## Finding a wanted band gap among crystals that contain gallium

Which of 9 crystals that contain gallium has a band gap of 0.97 eV, within 0.07 eV? You calculate the band gap for one candidate at a time with PBEsol in Quantum ESPRESSO 7.5.

The following table shows, for each candidate, the formation energy that earlier calculations report.

```
candidate       structure  formation energy (eV/atom)
La3GaIn4           I4/mcm                     -0.5694
GaIn3Cd2O8           R-3m                     -1.5633
AlGaPN             Pmn2_1                     -0.4772
AlGa2SbN4           P-4m2                     -0.3289
AlGa4In2As7          Imm2                     -0.2806
GaInHgS4             Aem2                     -0.5040
TaGaPt       half-Heusler                     -0.5812
La2ScGaO6          P4/mmm                     -3.0844
YAl2GaN4             P3m1                     -1.1581
```

Earlier results for crystals that contain gallium show that a higher formation energy mostly goes with a smaller band gap. We use this to choose the next candidate.

The search begins with AlGa4In2As7. The calculation yields a band gap of 0.21 eV.

The result lies below the target. You move to a lower formation energy and pick YAl2GaN4 (-1.1581 eV/atom), which yields 1.86 eV.

The last two points suggest, on a straight line, a formation energy of roughly -0.6848 eV/atom. Among the remaining crystals TaGaPt is closest, at -0.5812 eV/atom. Its result is 1.00 eV.

That matches the target of 0.97 eV, and the search ends after three runs.